# Finding a crystal with a chosen Drude plasma energy among elemental crystals

The question in this section is which of 8 elemental crystals has a Drude plasma energy of 8.881 eV, to within 0.090 eV. The Drude plasma energy was calculated one candidate at a time with PBE in FLEUR. Before these calculations, the structures were relaxed using a different method, PBEsol. The Fermi velocity of each candidate is already known from earlier calculations and is listed in the table below.

| candidate | mean Fermi velocity (×10⁵ m/s) |
|---|---|
| Zr (fcc) | 5.1 |
| Lu (hcp) | 3.1 |
| Mo (bcc) | 7.9 |
| Hf (fcc) | 4.8 |
| Co (fcc) | 3.8 |
| Tc (fcc) | 6.9 |
| Pt (fcc) | 4.3 |
| Fe (hcp) | 3.7 |

For elemental crystals, earlier results suggest that a higher Fermi velocity usually goes with a higher Drude plasma energy. This trend helped to decide which candidate to try next.

The first candidate is Hf, and its Drude plasma energy comes out as 6.567 eV.

The result falls short of the target, so Mo was chosen for its higher Fermi velocity (7.9 ×10⁵ m/s). It gives 8.844 eV.

The result is within the tolerance of the target, which means this is the crystal being looked for. The search took two runs.